Target: formation energy = -1.425 eV/atom ± 0.100 eV/atom. Candidates: 11 crystals of space group C2/c. Method: PBEsol in VASP 6.6.1, one candidate per run. Earlier calculations give the following values of volume per atom for the candidates.

| candidate | volume per atom (Å³) |
|---|---|
| In2O3 | 17.6 |
| CaZnSi2O6 | 11.1 |
| CuS | 15.7 |
| GeSn3 | 24.8 |
| CO2 | 7.7 |
| PdAs2 | 19.3 |
| AlHgW2O8 | 11.5 |
| CsReN2F2 | 18.7 |
| CaSiSnO5 | 12.3 |
| Li2HfO3 | 9.8 |
| KAgSiO3 | 14.1 |

Earlier results for crystals of space group C2/c show that those with a larger volume per atom mostly have a higher formation energy. This guides the choice of the next candidate.

1. Starting with CaSiSnO5, the calculated formation energy is -2.616 eV/atom.
2. The value is below the target, which calls for a larger volume per atom. CsReN2F2, at 18.7 Å³, gives -1.057 eV/atom.
3. A straight line through the last two results puts the target at a volume per atom of about 17.2 Å³. Of the crystals left, In2O3 comes nearest, with 17.6 Å³, and gives -1.442 eV/atom.

The tolerance is met, and this crystal is the one looked for. The search took three runs.